For InSb (wurtzite), the biaxial strain in the (11-20) plane is varied until the density comes to 5.30 g/cm³ within 0.01 g/cm³. Runs use the unnamed code with PBE. Runs are possible only at -1, -0.5, 0, +0.5 and +1 %.

A first run at 0 % yields 5.38 g/cm³. So far the value is too high. Given that stretching a crystal usually lowers its density, +0.5 % is run next and produces 5.34 g/cm³. From a straight line through the last two results, the target lies near +1.00 %. At +1 %, the closest available setting, the result is 5.31 g/cm³. That is close enough to 5.30 g/cm³, and no further runs are made.

The following table gives every run in order of execution.

<table>
<tr><th>strain (%)</th><th>density (g/cm³)</th></tr>
<tr><td>0</td><td>5.38</td></tr>
<tr><td>0.5</td><td>5.34</td></tr>
<tr><td>1</td><td>5.31</td></tr>
</table>